Search over biaxial strain in the (001) plane for a target strain normal to the plane of K2NaMnF6 (I4/mmm)

Search over biaxial strain in the (001) plane for K2NaMnF6 (I4/mmm). Target strain normal to the plane: −0.617 % within 0.100 %. Each run is a PBE calculation in GPAW. The choice is limited to -2.4, -1.2, +1.2 and +2.4 %. Runs at other settings are not possible.

At +2.4 %, the first calculation gives −1.255 %.

The value so far is too low. It is known that a crystal that is stretched in a plane usually gets thinner across it. So the next setting is −1.2 %. It gives 0.740 %.

Drawing a straight line through the two latest runs points to about +1.2 %. So the next run is at +1.2 %, which gives −0.655 %.

This is within the tolerance. The search ends here.